Na2BrF (P4/mmm): electron affinity as a function of thickness of a film with (110) faces

A search was made for the thickness of a film with (110) faces that brought the electron affinity of Na2BrF (P4/mmm) to 2.098 eV, within 0.006 eV, using calculations with PBE in VASP. The calculations were restricted to 5.6, 8.4, 11.2 and 14 Å, and no other settings were available.

The first run, at 5.6 Å, gave 2.184 eV.

Because the opening run sat at an extreme of the range and its result exceeded the target, the search continued from the one side left open. Setting 11.2 Å was tried next and yielded 2.084 eV.

As the target was between the results obtained at 5.6 Å and 11.2 Å, the setting 8.4 Å was tried next, giving 2.101 eV.

This value satisfied the tolerance set for the target, and the search finished after three runs in total.